I wanted to know at which pressure the density of HfTiPb2O6 (P4mm) reaches 9.882 g/cm³, within 0.050 g/cm³. I answered this with calculations using PET-OMat-S in UPET 0.3.1. Calculations are possible at 0, 5, 10, 15 and 20 GPa only, and at no other setting.

I started at 0 GPa, which gives 8.851 g/cm³. So far the value is too low. Since pressure raises the density, I moved to 5 GPa, which gives 9.244 g/cm³.

Taking the last two runs and joining them by a straight line gives about 13.1 GPa for the target. Running 15 GPa, the closest available, gives 9.778 g/cm³. Not yet far enough, though in the right direction. At 20 GPa the result is 10.007 g/cm³. Between the adjacent settings 15 GPa and 20 GPa, the results bracket 9.882 g/cm³, but both miss it by more than the tolerance. The closest is 15 GPa, which gives 9.778 g/cm³. Interpolating linearly, I would expect 9.882 g/cm³ at about 17.3 GPa.